**Search over pressure for a target mean nearest-neighbour distance of TaWSe2S2 (P3m1)**

The question was at which pressure the mean nearest-neighbour distance of TaWSe2S2 (P3m1) reached 2.4578 Å, within 0.0010 Å. I answered it with calculations using PBE+D3(BJ) in GPAW. Only the settings 0, 2, 4 and 6 GPa were available for runs, so I could not check anything in between.

I started at 0 GPa, which gave 2.4800 Å. With the result too high, I used the fact that pressure usually brings the atoms closer together to pick the side of the next step. 4 GPa gave 2.4648 Å. From a linear estimate based on the last two runs, the target lay at about 5.8 GPa. I used 6 GPa, the nearest setting available, and got 2.4582 Å. With that run inside the tolerance, the search was complete after three runs.